The question is at which biaxial strain in the (001) plane the band gap of Ge3SnSe4 (Pm) reaches 0.667 eV, within 0.010 eV. Calculations with LDA in GPAW answer it. Structures were not relaxed in this step. They had been relaxed beforehand with rev-vdW-DF2. Calculations can be performed at -0.75, 0, +0.75 and +1.5 % and at no other setting.

Run 1: 0 %. Result: 0.537 eV. The value is too low. A single run cannot show the direction. So a second run is made at +1.5 %, giving 0.692 eV. One result is above the target and one below, at 0 % and +1.5 %. The next setting, +0.75 %, lies between them. It gives 0.664 eV. This value is within the tolerance around the target of 0.667 eV. The search is complete after three runs.